For ZnCdO2 (Pmc2_1), which biaxial strain in the (010) plane brings the volume per atom to 14.41 Å³, within 0.01 Å³? Each trial is a PBE+D3(BJ) calculation in SIESTA. The available settings are 0, +0.75, +1.5 and +2.25 %. There are no runs at any other setting.

First run, at 0 %: 14.19 Å³. The value so far is too low. Since stretching a crystal usually gives it more volume, the next setting to try is +1.5 %, on the side that this points to. It gives 14.34 Å³. A straight line through the last two runs reaches the target at about +2.20 %. The nearest available setting is +2.25 %, which gives 14.41 Å³. That is close enough to 14.41 Å³, within the tolerance, so the search ends after three runs.